Solving for biaxial strain in the (001) plane: the density of ZnBeTe2 (P-4m2)

Which biaxial strain in the (001) plane yields a density of 5.503 g/cm³ (within 0.008 g/cm³) for ZnBeTe2 (P-4m2)? We answer with WC calculations in GPAW 26.7.0. The set of possible settings consists of -1.5, -0.75, 0, +0.75 and +1.5 % and nothing in between.

We begin with +0.75 %. The result is 5.470 g/cm³. The current result is too low. We use the fact that stretching a crystal usually lowers its density and choose 0 % as the next setting. This run gives 5.508 g/cm³. The result meets the target 5.503 g/cm³ within the tolerance, and we stop here after two runs.